Given 12 crystals that contain zinc, we look for one whose bulk modulus equals 166 GPa within 5 GPa, calculating candidates one by one with PBEsol in Quantum ESPRESSO.

Earlier calculations give the following values of volume per atom for the candidates.

\begin{tabular}{lr}
\hline
candidate & volume per atom (Å³) \\
\hline
Mg2ZnO3 (I4/mmm) & 9.49 \\
MgZnCd2S4 (P3m1) & 22.78 \\
MnZnCl2F2 (Cmmm) & 15.88 \\
Zn5TeSe2S2 (I-4m2) & 22.04 \\
Ca3ZnO4 (Pm-3m) & 12.63 \\
MgZnF4 (I4\_1md) & 11.28 \\
ScZn2 (I4/mmm) & 16.27 \\
MgZn2O3 (P3m1) & 11.81 \\
Mg3ZnO4 (C2/m) & 9.44 \\
ZnCd2Te2Se (P3m1) & 30.14 \\
CaZnC2O6 (R-3) & 10.65 \\
Mg2ZnCdTe4 (Pm) & 32.16 \\
\hline
\end{tabular}

Among crystals that contain zinc, a larger volume per atom mostly goes with a lower bulk modulus, according to earlier results. The search uses this rule.

Start with MgZnCd2S4. The result is 63 GPa.

This is too low, so a crystal with a smaller volume per atom is tried next: Mg3ZnO4, whose volume per atom is 9.44 Å³. It gives 164 GPa.

The search therefore ends with this crystal.